Search for the biaxial strain in the (001) plane that sets the density of Zr2TiMoN4 (I-4m2)

The aim is to find the biaxial strain in the (001) plane at which Zr2TiMoN4 (I-4m2) has a density of 7.136 g/cm³, within 0.020 g/cm³. The density is calculated with r2SCAN in the unnamed code. The available settings are limited to -2, -1, 0, +1 and +2 %.

The first run, at 0 %, gives 7.237 g/cm³.

The value so far is too high. Since stretching a crystal usually lowers its density, the next setting is +1 %, which gives 7.124 g/cm³.

With this result inside the tolerance, the search is complete after two runs.